## The mean nearest-neighbour distance of Al2Ga4As3P3 (Pm) as we varied the strain along [100] under uniaxial stress

We used VASP with r2SCAN to work out which strain along [100] under uniaxial stress gave Al2Ga4As3P3 (Pm) a mean nearest-neighbour distance of 2.392 Å, allowing 0.001 Å either way. Only the settings 0, +1.2, +2.4 and +3.6 % are admissible for the calculations.

At +3.6 %, the starting point, the calculation gave 2.400 Å. Since stretching a crystal usually moves its atoms apart, and our value was too high, we went to +2.4 % next. It came out at 2.398 Å. The last change helped but fell short, so the next run went further, at 0 %, and gave 2.392 Å. This result was close enough to the target of 2.392 Å, and the search ended after three runs.